The aim is to find which of 8 crystals that contain silicon has a mean nearest-neighbour distance of 2.85 Å, within 0.02 Å. The mean nearest-neighbour distance is calculated with PBEsol in GPAW, one candidate at a time. The following table lists the candidates together with their known mean atomic mass.

| candidate | mean atomic mass (u) |
|---|---|
| Cs4Si3Se3 (Fmm2) | 85.28 |
| ZrHfSiGe (P4/mmm) | 92.61 |
| LaCo2Si2 (I4/mmm) | 62.59 |
| V10SiPbB4 (I422) | 49.25 |
| SrAg2Si2 (I4/mmm) | 71.91 |
| V2Si3Ge (Amm2) | 43.13 |
| Nb3Cr3Si2 (R32) | 61.36 |
| Ti3Si3C5 (Cm) | 26.17 |

Earlier results for crystals that contain silicon show that those with a higher mean atomic mass mostly have a larger mean nearest-neighbour distance. This trend guides the choice of the next candidate. Starting with SrAg2Si2, we obtain 2.63 Å. To raise the value toward the target, we move to a higher mean atomic mass with Cs4Si3Se3, whose mean atomic mass is 85.28 u. Its result is 2.85 Å. That value is close enough to the target of 2.85 Å, so this crystal is the one sought.